Take Ge2BiSbTe5 (Cm). Which share of Te replaced by Se gives it a volume per atom of 32.878 Å³, to within 0.200 Å³? We'll find out by running PBE in CP2K. The choices are 0, 20, 60, 80 and 100 %. Those are the only settings we can run.

We start at 80 %. That gives 30.122 Å³.
That's too low. One run doesn't tell us which way to go. So we try 20 % next. It gives 32.857 Å³.
That is within the tolerance. We stop here.